Candidates for a target density among crystals of space group C2/m

Among 12 crystals of space group C2/m, a crystal with a density of 5.052 g/cm³ ± 0.300 g/cm³ is sought. Candidates are calculated one by one with r2SCAN in VASP 6.6.1.

The following table gives the mean atomic mass, known beforehand, for every candidate.

```
candidate   mean atomic mass (u)
ZrWSn2S8                      64
ScTaO4                        48
Ta2Br                        147
Zr3HfC4                       63
Y2Sc2GaN5                     41
W2Mo3                        131
Zn3Te2Se                      88
Cs3P2BrCl8                    59
LuScSi2O7                     35
ZrTi3N4                       36
ZrHfN2                        74
YSc4AlN6                      32
```

Trend for crystals of space group C2/m from earlier results: higher mean atomic mass, mostly higher density. The search follows this trend.

Starting with ScTaO4 gives 5.829 g/cm³. Since the result exceeds the target, the search turns to ZrTi3N4, whose mean atomic mass is lower, at 36 u. Its result is 5.911 g/cm³. For ZrTi3N4 the value departs from the target despite its mean atomic mass. Factors other than mean atomic mass play a role, and the search goes on. Since the result exceeds the target, the search turns to YSc4AlN6, whose mean atomic mass is lower, at 32 u. Its result is 4.549 g/cm³. Too low. Moving to a higher mean atomic mass, LuScSi2O7 (35 u) is calculated next and gives 4.862 g/cm³. This meets the target within the tolerance, and the search among the crystals ends here.